Our task is to find the biaxial strain in the (10-10) plane that brings the volume per atom of CdTe (wurtzite) to 34.890 Å³, within 0.050 Å³. Each trial is a calculation with PBEsol, run in VASP 6.6.1. Runs can only be made at 0, +1, +2 and +3 %.

Our first run is at 0 %. It yields 34.229 Å³. Here the result is too low. Since stretching a crystal usually gives it more volume, we can tell where to look rather than guess. The next run uses +1 %, and it yields 34.568 Å³. The last two runs define a straight line. It meets the target at about +1.9 %, so we take the nearest setting, +2 %. The result is 34.908 Å³. We are now within the tolerance, and the search is complete.